To identify which of 17 crystals that contain lanthanum has a mean nearest-neighbour distance of 2.988 Å within 0.040 Å, we compute the mean nearest-neighbour distance of individual candidates sequentially with PBEsol in VASP 6.6.1.

The table below lists the previously known mean atomic mass of each candidate.

| candidate | structure | mean atomic mass (u) |
|---|---|---|
| LiLaO2 | P6_3/mmc | 44.5 |
| LaSc2BiO6 | P-3m1 | 53.4 |
| LaNbSe4 | C2/c | 91.3 |
| NaLaMn2O6 | P4/mmm | 36.8 |
| LaScAl4 | Pmma | 48.6 |
| NaLaSn2O6 | I-42m | 49.5 |
| La4As3 | I-43d | 111.5 |
| LaYTe2O2 | Aea2 | 85.8 |
| La2MnAlO6 | P4/mmm | 45.6 |
| LaCeH4 | R-3m | 47.2 |
| LaSnB12 | P4/mmm | 27.7 |
| LaTaO4 | I-4m2 | 64.0 |
| LaAl2Ag | P4/nmm | 75.2 |
| LaTaZn2N4 | I-4m2 | 63.3 |
| KLaZr2O6 | Amm2 | 45.6 |
| La3Si2F | P-4m2 | 82.0 |
| RbLaTi2S6 | P4/mmm | 51.2 |

Earlier results for crystals that contain lanthanum show that those with a higher mean atomic mass mostly also have a larger mean nearest-neighbour distance. This tendency guides the choice of candidates.

The search starts with LaSc2BiO6, which gives 2.122 Å. This result is too low, so a crystal with a higher mean atomic mass is chosen next: La4As3, with a mean atomic mass of 111.5 u. It gives 3.005 Å. After two runs, La4As3 is found to meet the target, with 3.005 Å.